### Adjusting the strain along [001] under uniaxial stress to set the volume per atom of AlInP2 (P-4m2)

At which strain along [001] under uniaxial stress does the volume per atom of AlInP2 (P-4m2) reach 23.193 Å³, within 0.010 Å³? Calculations with r2SCAN in GPAW answer this. Only a discrete set of settings can be examined here, namely 0, +1, +2 and +3 %.

The first run, at 0 %, gives 22.959 Å³.

The value so far is too low. Since stretching a crystal usually gives it more volume, the next setting lies on the side that corrects this, and it is +1 %. It gives 23.035 Å³.

A linear estimate from the last two runs places the target near +3.1 %. We take the nearest available setting, +3 %, and obtain 23.191 Å³.

That is within the tolerance. The answer is +3 %, with a value of 23.191 Å³, found after three runs.